For FeI2 (single layer) I wanted the biaxial strain in its plane at which the density of states near the Fermi level reaches 1.120 states/eV per atom, within 0.004 states/eV per atom. I searched for it with PBE calculations in Quantum ESPRESSO. Runs can be done at 0, +0.5, +1 and +2 % and at no other setting.

The first run, at 0 %, gave 1.089 states/eV per atom. The first run, made at the limit of the available settings, produced a value that was too low. All remaining candidates therefore lay on one side of it, and of these I took +0.5 %, which gave 1.111 states/eV per atom. That moved toward the target without reaching it. I continued to +1 % and got 1.133 states/eV per atom. This search ended without a match. +0.5 % and +1 % are next to each other among the available settings, and their results enclose 1.120 states/eV per atom, yet both fall outside the tolerance. I record +0.5 % as the closest, with 1.111 states/eV per atom. Interpolating linearly between them puts the target at about +0.70 %.